# Finding the strain along [0001] under uniaxial stress that gives Al4Ga4AsP7 (P3m1) the uniaxial stress we want

We want the strain along [0001] under uniaxial stress at which the uniaxial stress of Al4Ga4AsP7 (P3m1) reaches 1.078 GPa, within 0.100 GPa, and we find it with PET-OMAD-S calculations in UPET. The settings we can actually compute are -1, -0.5, +0.5 and +1 %, and that is the full list.

At −1 %, our first calculation gives −1.389 GPa.

Right now we are too low. Here the physics helps: more stretching needs more tensile stress. That points us to +0.5 %, which gives 0.793 GPa.

We're heading the right way and need to go further, so we run +1 % and get 1.505 GPa.

No setting does the job. The neighbours +0.5 % and +1 % bracket 1.078 GPa, but both miss the tolerance. Of the two, +0.5 % gets nearest, with 0.793 GPa. Interpolating linearly between them, we would hit 1.078 GPa at about +0.70 %.

Let's put every run in one table, in the order we made them.

```
strain (%)  uniaxial stress (GPa)
−1                         −1.389
0.5                         0.793
1                           1.505
```